Among 12 crystals of space group P3m1 that contain carbon, we seek a shear modulus of 72 GPa, allowing a deviation of 5 GPa. Calculations with PET-MAD-S 1.6 in UPET proceed one candidate at a time.

For each candidate, the volume per atom is already known from previous calculations. The table collects these values.

```
candidate   volume per atom (Å³)
ZrTa5CN5                    10.9
SiSnC2                      13.2
Si5SnC6                     11.3
Ge2Sn9C                     30.6
Zr2TaSi3C6                  12.9
TaSi2Ge2C                   18.3
HfTa2CN2                    11.2
TiTa5Al2C4                  13.1
Si3GeC2                     13.1
HfMoC                       13.9
TaNbC2                      11.2
Hf2WCN2                     11.4
```

The choice of the next candidate follows a trend seen in earlier results for crystals of space group P3m1 that contain carbon: a larger volume per atom mostly comes with a lower shear modulus. We begin with TaNbC2, which gives 131 GPa. We are above the target and move to TaSi2Ge2C, whose volume per atom of 18.3 Å³ is larger. This gives 44 GPa. From a linear estimate through the last two points, the target requires a volume per atom near 16.0 Å³. The nearest remaining candidate is HfMoC, at 13.9 Å³, which gives 70 GPa. The crystal therefore satisfies the condition, and the search stops here.